**Matching a target Fermi velocity within crystals that contain iron**

The target is a Fermi velocity of 2.455 ×10⁵ m/s, within 0.040 ×10⁵ m/s, among 8 crystals that contain iron. We evaluate the candidates singly with optB88-vdW in VASP. We take the crystal structures as relaxed with PBEsol and do not relax them again.

Each candidate comes with a known mean atomic mass, listed below.

| candidate | mean atomic mass (u) |
|---|---|
| V2MnFe (P4/mmm) | 53.2 |
| CrFeBi2 (P-3m1) | 131.5 |
| CrFeP2 (P-3m1) | 42.4 |
| FeNi (CsCl type) | 57.3 |
| FeNi (P4/mmm) | 57.3 |
| CrFeSb2 (P-3m1) | 87.8 |
| CrFeAs2 (P-3m1) | 64.4 |
| MnFe3 (P4/mmm) | 55.6 |

Among crystals that contain iron, a higher mean atomic mass mostly goes with a higher Fermi velocity, according to earlier results. The search uses this to pick the next candidate.

For CrFeP2, the first candidate, we obtain a Fermi velocity of 2.241 ×10⁵ m/s. The result falls short of the target. We therefore pick MnFe3, whose mean atomic mass is higher at 55.6 u, and obtain 2.468 ×10⁵ m/s. That matches the target of 2.455 ×10⁵ m/s, and the search stops after two runs.